Search among crystals of space group Pmm2 for a given formation energy

The question is which of 15 crystals of space group Pmm2 reaches a formation energy of −0.44 eV/atom, with a tolerance of 0.10 eV/atom. Candidates are calculated individually with MACE-MPA-0+D3(BJ) in MACE. The table lists the volume per atom of each candidate, taken from earlier calculations.

```
candidate     volume per atom (Å³)
BaTi2PbO6                     13.0
Al4As3P                       22.1
MgCd2SnO4                     15.8
Ba2HfTiO6                     13.9
ScPb2BiO6                     14.9
KLaZr2O6                      14.5
BaHf2PbO6                     14.5
ZrTiSn2O6                     14.2
Zn2Cd2GeSnO8                  12.5
Al2GaInSb4                    30.2
Na3LiC4                       15.9
Al2GaInP4                     21.5
SrZrTiPbO6                    13.7
BaCaTi2O6                     12.4
Hg8Te6SeS                     33.4
```

For crystals of space group Pmm2, earlier results link a larger volume per atom with a higher formation energy in most cases. Candidates are picked on that basis.

1. Starting with BaTi2PbO6, the result is −2.92 eV/atom.
2. To bring the value up, Al4As3P is calculated next, with a larger volume per atom of 22.1 Å³. It yields −0.46 eV/atom.

This is within the tolerance. The search ends after two runs with this crystal.